For Be2GeSnAs4 (I-4), we want the biaxial strain in the (001) plane at which its mean nearest-neighbour distance equals 2.337 Å within 0.001 Å. Runs with WC in GPAW settle this. The settings available for the runs were -1, 0, +1 and +2 %, and no others.

Our first run is at 0 %, and it comes out at 2.319 Å. The value so far is too low. Since stretching a crystal usually moves its atoms apart, the next setting should lie on the side that corrects this, so we try +2 %, which gives 2.337 Å. That is close enough to the target of 2.337 Å, and the search stops after two runs.